## Finding the biaxial strain in the (001) plane that gives ZrHfTi2O8 (I-4) the wanted strain normal to the plane

At which biaxial strain in the (001) plane does ZrHfTi2O8 (I-4) have a strain normal to the plane of -2.13 %? We accept a deviation of 0.20 %. The calculations use MACE-MPA-0 in MACE 0.3.16. Only the settings -2.4, -1.2, +1.2 and +2.4 % can be used for the runs.

The first run is at +1.2 %. It gives -1.03 %. So far the result is too high. We use a known fact here: a crystal that is stretched in a plane usually gets thinner across it. This points to +2.4 %, which gives -2.03 %. This is within the tolerance, so the search ends.